Setting the density of TlBAsP (R3m) by biaxial strain in the (11-20) plane

The aim is to find the biaxial strain in the (11-20) plane at which TlBAsP (R3m) has a density of 6.974 g/cm³ within 0.010 g/cm³, using PBEsol calculations in the unnamed code. Runs are available only at -3, -2, -1 and 0 %.

The search starts at 0 %, where the value is 6.761 g/cm³. Because stretching a crystal usually lowers its density, a value that is too low calls for a move toward -2 %. That run gives 6.901 g/cm³. The last two results, joined by a straight line, point to about -3.0 %. We run the nearest available setting, -3 %, and obtain 6.972 g/cm³. The value falls inside the tolerance, and the search ends here.